### Which of the crystals of space group P4/mmm that contain tin has the Young's modulus we want

Let's search 9 crystals of space group P4/mmm that contain tin for one whose Young's modulus comes to 41.11 GPa, within 2.00 GPa, calculating one candidate at a time with PET-OMAD-S in UPET.

Earlier calculations have the formation energy for all the candidates, listed below.

| candidate | formation energy (eV/atom) |
|---|---|
| InAg6Sn | −0.042 |
| Cs2GeSnCl6 | −1.431 |
| CaSnBi2 | −0.453 |
| GeSnTeSe | −0.185 |
| CsSnI2Br | −1.162 |
| GeSnS2 | −0.335 |
| GeSnSe2 | −0.314 |
| GeSnTe2 | −0.170 |
| CaTl2Sn | −0.343 |

So for crystals of space group P4/mmm that contain tin, earlier results say the formation energy and the Young's modulus mostly rise together. A higher formation energy tends to mean a higher Young's modulus, and we pick on that basis.

Our first calculation is for Cs2GeSnCl6, which comes to 32.88 GPa. Below the target. Next is CaSnBi2, whose formation energy is higher at −0.453 eV/atom, giving 37.92 GPa. The result lies below the target. The next candidate therefore has a higher formation energy, namely CaTl2Sn at −0.343 eV/atom, and gives 42.37 GPa. This is the crystal that meets 41.11 GPa, and we stop.